This search targets a Young's modulus of 272.0 GPa (within 10.0 GPa) among 12 crystals of space group P3m1 that contain nitrogen. I calculate candidates one by one with MACE-MPA-0 in MACE.

From earlier calculations, I have the following values of volume per atom for the candidates.

| candidate | volume per atom (Å³) |
|---|---|
| Ti3Al2MoN2 | 13.1 |
| HfTa4NbC2N4 | 11.2 |
| InBPN | 14.2 |
| AlIn3As3N | 24.1 |
| Hg2SiGeN4 | 13.4 |
| HfNbCN | 11.6 |
| Mg4Si3SnN8 | 12.0 |
| ZrTaNb4N6 | 11.1 |
| Al3In3As4N2 | 21.5 |
| Hf2TiC2N | 11.6 |
| AlGa3SbN3 | 15.4 |
| AlGa2N3 | 11.3 |

I guide the selection by a trend seen in earlier results for crystals of space group P3m1 that contain nitrogen: a larger volume per atom mostly comes with a lower Young's modulus.

A first calculation for HfTa4NbC2N4 yields 319.1 GPa. With the result above the target, I move to Ti3Al2MoN2, whose volume per atom of 13.1 Å³ is larger. The calculation gives 276.1 GPa. The value agrees with 272.0 GPa within the tolerance, so this crystal is the answer to the search.